At which share of In replaced by Ga does the maximum zone-centre vibration frequency of Y2Sc2In3N7 (Imm2) come to 620.21 cm⁻¹, within 3.00 cm⁻¹? Calculations with PBEsol in the unnamed code are used to answer this. Runs are possible at 0, 33.3, 66.7 and 100 % only, so the answer has to be one of these settings.

With the setting at 100 %, the first result is 655.87 cm⁻¹.

A value above the target came from the very first run, which used an extreme setting. Only the settings on the opposite side are left, and 33.3 % is tried next, giving 619.43 cm⁻¹. Here the target of 620.21 cm⁻¹ is met within the tolerance, after two runs in total.